# Finding a target change in volume per atom among point defects in crystals that contain selenium

Which of these 15 point defects in crystals that contain selenium has a change in volume per atom of -1.921 %, within 0.300 %? To find out, we calculate the change in volume per atom candidate by candidate, with rev-vdW-DF2 in VASP 6.6.1. For reference, we list the distance to the site's neighbours of each candidate. These values come from earlier calculations.

| candidate | crystal structure | defect | mean distance to neighbours (Å) |
|---|---|---|---|
| WSe2 | P6_3/mmc | 25% Fe, +4.5% biaxial strain in the (0001) plane | 2.43 |
| CdPbSeS | P3m1 | Bi-doped, cell of 36 atoms | 2.89 |
| TaWMo2Se8 | P-6m2 | Cr-doped, cell of 36 atoms | 2.47 |
| GeSnSe2 | Pmn2_1 | 12.5% Al | 2.51 |
| Ga4Se3S | P3m1 | 25% Si | 2.41 |
| Pd2Se3S | Pc | 8.33% As | 2.50 |
| ZrHfTi2Se8 | P3m1 | 4.17% P | 2.44 |
| TaWSe4 | P-6m2 | I-doped, cell of 24 atoms | 2.83 |
| SnSe2 | CdI2 type | Pd-doped, cell of 27 atoms | 2.56 |
| InGe2BiSe5 | P3m1 | 12.5% Sb | 2.74 |
| TaMoSe4 | P-3m1 | 4.17% Bi | 3.04 |
| WMoTe3Se | P-3m1 | Bi-doped, cell of 36 atoms | 2.88 |
| PdSe2 | Pa-3 | 25% Co | 2.41 |
| FeCuSe2 | P4/nmm | 25% Co | 2.47 |
| PtSe2 | CdI2 type | Ti-doped, cell of 27 atoms | 2.57 |

To choose among the candidates, we use a trend seen in earlier results for point defects in crystals that contain selenium: those with a larger distance to the site's neighbours mostly show a larger change in volume per atom.

The calculation for InGe2BiSe5 with 12.5% Sb comes first and gives 0.706 %.

The result is above the target. We therefore choose a candidate with a smaller distance to the site's neighbours, namely GeSnSe2 with 12.5% Al at 2.51 Å, and obtain -2.095 %.

That matches the target of -1.921 %, so this is the crystal we wanted, and the search is complete after two runs.